# Looking through crystals that contain sodium for the right band gap

I went looking among 8 crystals that contain sodium for one with a band gap of 4.36 eV (tolerance 0.08 eV), running the unnamed code with r2SCAN on one candidate after another. Here is the formation energy for each candidate, taken from earlier calculations:

| candidate | formation energy (eV/atom) |
|---|---|
| Na7Ag2P3 (C2/m) | -0.26 |
| Na2SeO4 (Fddd) | -1.49 |
| NaAlGa (P4/nmm) | -0.12 |
| NaLiSe2 (P6_3/mmc) | -0.97 |
| Ba3Na3BiP2 (P-6) | -0.95 |
| NaBiS2 (I4_1/amd) | -0.87 |
| NaLiSb2Se4 (Pmm2) | -0.69 |
| NaH2N (Fddd) | -0.41 |

For crystals that contain sodium, previous results suggest that a higher formation energy tends to mean a smaller band gap, and I picked candidates accordingly.

1. The first crystal I calculated was NaH2N, which gave 2.40 eV.
2. As the last result was too low, the search moved to a lower formation energy and took NaLiSe2 (-0.97 eV/atom), giving 0.76 eV.
3. With NaLiSe2 I ended up further from the target, which the rule of thumb didn't predict. Other factors besides formation energy must matter. I kept going. As the last result was too low, the search moved to a lower formation energy and took Na2SeO4 (-1.49 eV/atom), giving 4.38 eV.

So this is the crystal I was looking for, and I stopped after three runs.